We seek the biaxial strain in the (001) plane at which TaNbO5 (Pm) has a density of 6.10 g/cm³ (tolerance 0.01 g/cm³). The density is calculated with PBEsol, using VASP. Only 0, +1, +2 and +3 % may be used as settings for the runs.

At +3 % the result is 5.85 g/cm³.
At present the value is too low. It is known that stretching a crystal usually lowers its density, so the search moves to +2 %. This gives 5.93 g/cm³.
A straight line through the two latest results meets the target near −0.1 %, so the next run is at 0 %: 6.09 g/cm³.
This falls within the tolerance, which ends the search.